The aim of this experiment is to find the biaxial strain in the (0001) plane at which WMo3SeS7 (P3m1) has a minimum direct gap of 1.11 eV, with a tolerance of 0.02 eV. The runs use PBEsol in GPAW 26.7.0. The structures used here had been relaxed beforehand with a different method, PBE+D3(BJ). The possible settings for a run are limited to -1, 0, +1 and +2 %, so the answer has to be found among these values.

A first calculation at +2 % returns 0.97 eV. At the outer end of the range, the first run fell short of the target. This leaves one direction open, and the protocol continues with +1 %. The value obtained there is 1.07 eV. The direction was right and the step too short, so 0 % is tried next and yields 1.19 eV. The search ends without a match. Between 0 % and +1 % there is no further setting, and the target of 1.11 eV lies between their results. Neither is close enough. The nearer result belongs to +1 %, namely 1.07 eV. Interpolating linearly, the target would be reached at about +0.7 %.